### Tuning the volume per atom of Ge (diamond) by strain along [110] under uniaxial stress

Target: a volume per atom of 22.73 Å³ for Ge (diamond), within 0.02 Å³. Setting: strain along [110] under uniaxial stress. Method: Tersoff in LAMMPS 22 Jul 2025. Calculations are available only at -0.8, 0, +0.8 and +1.6 %.

The search begins at 0 %, with a result of 22.63 Å³.
The current result is too low. It is known that stretching a crystal usually gives it more volume. The search therefore moves to +1.6 %, which gives 22.86 Å³.
The last two runs suggest, by a straight line, about +0.70 %. The closest setting we can use is +0.8 %. It yields 22.74 Å³.
This is within the tolerance of the target, so the search stops.